We look for the share of N replaced by B that brings the lattice parameter c of TaNb3N4 (Fmm2) to 10.3397 Å, within 0.0080 Å, using PBE calculations in CP2K 2026.2. Only the settings 0, 8.33, 12.5 and 25 % are available for calculation.

Starting at 25 %, we get 10.4083 Å. No setting lies past the first one, and that first run gives a value that is too high. The search therefore turns to the remaining side and tries 8.33 %, which produces 10.3043 Å.

Drawing a straight line through the two latest points puts the target near 14.0 %. At 12.5 %, the nearest setting we can use, the value is 10.3382 Å. The value falls inside the tolerance around the target, which ends the search after three runs.